A series of PBEsol calculations with VASP 6.6.1 was used to identify the biaxial strain in its plane at which the band gap of Ge2BiSbS5 (single layer) comes to 0.32 eV, within 0.01 eV. Calculations are available only at the following settings: 0, +0.75, +1.5 and +2.25 %.

We began at 0 %, which yields 0.55 eV. The first run used the extreme setting and returned a value that was too high. This left settings on a single side of it, of which +0.75 % was tried next. The result was 0.47 eV. From a linear estimate based on the last two runs, the target should be reached near +2.16 %. The run at +2.25 %, the nearest available setting, gives 0.32 eV. The tolerance is thus satisfied, and the search terminates after three runs.

All of the calculations discussed in this section are listed below in the order of execution.

```
strain (%)  band gap (eV)
0                    0.55
0.75                 0.47
2.25                 0.32
```